# Finding a crystal with a chosen effective hole mass among crystals of space group R3

This section searches 10 crystals of space group R3 for an effective hole mass of 1.2 mₑ within 0.1 mₑ. Each candidate is calculated in turn with PBEsol in the unnamed code. Previous calculations already determine the band gap for every candidate, which the table summarises.

| candidate | band gap (eV) |
|---|---|
| AlGa2InO6 | 2.64 |
| AlGa4InN6 | 1.69 |
| Ga5InN6 | 1.34 |
| Li4TaNbVBiO12 | 1.63 |
| Mg6Se5S | 2.59 |
| AlGa4InP6 | 1.23 |
| Si13Ge | 0.46 |
| AlGa4InAs6 | 0.31 |
| Li4TaNb2BiO12 | 1.99 |
| NaZr2BiO6 | 3.20 |

The choice follows a trend from earlier results for crystals of space group R3: where the band gap is larger, the effective hole mass is mostly larger as well.

For the first candidate, AlGa4InN6, the calculation yields 0.4 mₑ. Since the result is too low, the next candidate has a larger band gap. We choose Mg6Se5S (2.59 eV) and obtain 0.6 mₑ. The value falls short of the target, so we move to NaZr2BiO6, whose band gap of 3.20 eV is larger. It gives 2.9 mₑ. A straight line through the last two results crosses the target at a band gap near 2.75 eV. We therefore calculate AlGa2InO6, whose band gap of 2.64 eV is closest, and get 1.7 mₑ. After four runs, the search ends without a match. The results so far and the rule that guides the search place the wanted crystal at a band gap between 2.59 eV and 2.64 eV, yet none of the untried candidates falls in this range. The closest result is that of AlGa2InO6, at 1.7 mₑ.